## Choice of pressure for a target volume per atom in Ba2ZrTiO6 (Fm-3m)

The pressure at which the volume per atom of Ba2ZrTiO6 (Fm-3m) equals 13.2 Å³, to within 0.1 Å³, is found by calculations in VASP 6.6.1 with PBE. Runs can be carried out at 0, 5, 10 and 20 GPa and at no other setting.

A first calculation at 0 GPa returns 14.0 Å³. The current result is too high. It is known that pressure lowers the volume per atom. The search therefore moves to 10 GPa, which yields 13.2 Å³. The result lies within the tolerance, and the search stops here, after two runs.